Which of these 12 crystals that contain calcium has a formation energy of -2.7753 eV/atom, within 0.0900 eV/atom? We calculate the formation energy one candidate at a time with PBE in the unnamed code.

Here is the mean nearest-neighbour distance of each candidate, as found in earlier calculations.

```
candidate,mean nearest-neighbour distance (Å)
Ca2TiSnO6 (P4/mmm),2.114
Ca4Mn2In2O11 (P4/mmm),2.076
CaZrSeC (P3m1),2.269
Ca2HfRuO6 (C2/m),2.080
CaMgGe (half-Heusler),2.941
CaMg2HgTe4 (R3m),3.046
NaCa2V3O10 (P4/mmm),1.957
NaCa2Ta3O10 (P4/mmm),2.073
NaCa2Nb3O10 (P4/mmm),2.070
SrCa2Zr3O9 (P4/mmm),2.240
Ca2Ti2SO5 (Amm2),2.008
Ca2TaRuO6 (I4/m),2.085
```

Earlier results for crystals that contain calcium show that those with a larger mean nearest-neighbour distance mostly have a higher formation energy. We use this to choose the next candidate. The first calculation, for Ca2Ti2SO5, gives a formation energy of -2.8714 eV/atom. That is too low, so the next pick has a larger mean nearest-neighbour distance: NaCa2Nb3O10, at 2.070 Å. It gives -2.7028 eV/atom. So this crystal is the one we were looking for.